**Crystals of space group R-3 that contain oxygen: search for a crystal with the required band gap**

Among 14 crystals of space group R-3 that contain oxygen, a crystal with a band gap of 1.9 eV (tolerance 0.2 eV) was sought. Each candidate was calculated in turn with r2SCAN in GPAW. All calculations used structures previously relaxed at the PBE level.

The mean atomic mass of each candidate was already known and is listed below.

| candidate | mean atomic mass (u) |
|---|---|
| Li2MgC2O6 | 14.38 |
| Cu2IrOsO6 | 60.55 |
| AlGaO3 | 28.94 |
| ZnSnO3 | 46.42 |
| Li2TaNbO6 | 38.37 |
| MgHfO3 | 50.16 |
| CaSnBi2O6 | 67.27 |
| MgZrO3 | 32.71 |
| Tl6TeO6 | 111.53 |
| LiTaO3 | 47.18 |
| Al3GaO6 | 24.67 |
| ScAlGa2O6 | 30.74 |
| CaSnB2O6 | 27.64 |
| CdSnO3 | 55.82 |

The candidates were ordered using a trend found in earlier results for crystals of space group R-3 that contain oxygen: those with a higher mean atomic mass mostly had a smaller band gap.

ScAlGa2O6 was calculated first. Its band gap came out at 4.3 eV.

Since the value exceeded the target, CaSnBi2O6 was chosen for its higher mean atomic mass of 67.27 u. The result was 3.1 eV.

By linear estimate, the target corresponded to a mean atomic mass of about 103.80 u. Tl6TeO6 was the closest remaining match at 111.53 u and gave 1.8 eV.

The requirement was met, and no further crystals were examined.